Finding the number of layers at which HfS2 (CdI2 type) reaches a target ionisation energy

We look for the number of layers at which HfS2 (CdI2 type) has an ionisation energy of 6.366 eV. A difference of 0.004 eV is allowed. The runs use LDA in SIESTA 5.4.2. Before these calculations, all structures had been relaxed with PBE+D3(BJ). The available settings are 1, 2, 3 and 5 layers. Runs at any other setting are not possible.

The first run, at 2 layers, gives 6.379 eV. We are above the target. To find the direction, we also run at 5 layers. This gives 6.306 eV. Since the target falls between the results at 2 layers and 5 layers, we go to 3 layers. There we obtain 6.369 eV. This meets the target. The search is over after three runs.